Among 14 crystals that contain indium, we want the one whose density lies within 0.2 g/cm³ of 8.7 g/cm³. We calculate the density for one candidate at a time with PBEsol, using GPAW 26.7.0.

The mean atomic mass is already known for every candidate and is listed below.

```
candidate       structure  mean atomic mass (u)
GaInCu2S4           I-42m                  55.0
Al5In3Bi2Sb4P2         Cm                  90.4
InSe            rock salt                  96.9
GaIn5Sb6             P3m1                 114.5
AlGa3InAs5           Imm2                  72.6
LiInSe2              R-3m                  69.9
LiIn2BiSe2          I-4m2                 100.6
In2Ag3Au3            Pmm2                 143.0
Al2InAs2P           I-4m2                  58.3
In2BiSbSe2S2           Cm                  97.8
InWAs3               R-3c                 104.7
In5Cu3                 Pm                  95.6
AlInBi2              Amm2                 139.9
CuInS2              P-4m2                  60.6
```

Earlier results for crystals that contain indium show that those with a higher mean atomic mass mostly have a higher density. We use this to guide the choice of the next candidate.

We start with Al5In3Bi2Sb4P2. It gives 5.2 g/cm³. That is below the target, so the next candidate should have a higher mean atomic mass: AlInBi2, whose mean atomic mass is 139.9 u. It gives 8.6 g/cm³. That meets the requirement, and this crystal is the one the search was after. The search took two runs.